This search seeks the strain along [001] under uniaxial stress at which the density of AlCoNiPt (Pmmm) equals 11.51 g/cm³ within 0.01 g/cm³, computed with PBEsol in GPAW. The accessible settings are restricted to -2, -1, 0, +1 and +2 %.

Starting at 0 % gives 11.48 g/cm³.

Because stretching a crystal usually lowers its density, a value that is too low points to −1 %. It gives 11.51 g/cm³. This meets the target of 11.51 g/cm³ within tolerance, ending the search after two runs.